# Step by step: choosing the share of B replaced by Ga for a wanted density in BN (P-6m2)

For BN (P-6m2), we looked for the share of B replaced by Ga at which the density was 5.30 g/cm³, give or take 0.10 g/cm³. We ran r2SCAN+rVV10 in VASP 6.6.1 at one setting after another. We restricted ourselves to 0, 16.7, 50, 83.3 and 100 %, because no calculations could be carried out at any other setting.

The first run, at 0 %, gave 2.36 g/cm³.

We had started at one end of the range, and the result there was already too low. Because no setting lay further out on that side, the search could only continue in the other direction. The next run used 16.7 % and returned 3.02 g/cm³.

A straight line through the last two runs reached the target at about 74 %. The nearest setting available was 83.3 %, which gave 4.95 g/cm³.

From the last two points, a straight line gave about 95 % for the target. The nearest available setting was 100 %. It gave 5.29 g/cm³.

That was close enough, and the search ended here.

The table below lists all the runs described above, in the order in which they were made.

```
share replaced (%)  density (g/cm³)
0                              2.36
16.7                           3.02
83.3                           4.95
100                            5.29
```